**Screening crystals that contain tantalum for a chosen heat capacity at 300 K**

Goal: find, among 10 crystals that contain tantalum, one with a heat capacity at 300 K of 21.96 J/(K·mol of atoms) (±0.20 J/(K·mol of atoms)). Each candidate is calculated in turn with PET-OMAD-S in UPET. The mean atomic mass is already known for each candidate:

```
candidate    structure  mean atomic mass (u)
TiTaCN          P4/mmm                    64
Ta2Si           I4/mcm                   130
TaPd            P4/mmm                   144
TaNb3            Fm-3m                   115
TaNb3Ru4Sb4      P-43m                   113
TaNbC2          P4/mmm                    74
HfTaC2           P-3m1                    96
ZrTa2C3         I4/mmm                    82
TaCu2Ir         P4/mmm                   125
Zr2TaC2N         P-3m1                    67
```

Going by past results for crystals that contain tantalum, those with a higher mean atomic mass mostly show a higher heat capacity at 300 K, and the candidate is chosen accordingly.

1. The first candidate is TaPd, with a heat capacity at 300 K of 24.64 J/(K·mol of atoms).
2. Above the target. A lower mean atomic mass is tried with TaNb3 (115 u), which gives 24.38 J/(K·mol of atoms).
3. Too high. A lower mean atomic mass should help, so ZrTa2C3 (82 u) comes next and yields 18.60 J/(K·mol of atoms).
4. Linear estimate: the target sits at a mean atomic mass near 101 u. Of the remaining candidates, HfTaC2 (96 u) is closest, giving 19.79 J/(K·mol of atoms).
5. Fell short. Next, TaNb3Ru4Sb4, whose mean atomic mass is higher at 113 u, gives 23.70 J/(K·mol of atoms).

Result: nothing found. To reach 21.96 J/(K·mol of atoms), the crystal would need a mean atomic mass in the range 96 u to 113 u, judging by the runs so far and the search rule. None of the candidates not yet tried lies there. The closest was TaNb3Ru4Sb4, with 23.70 J/(K·mol of atoms).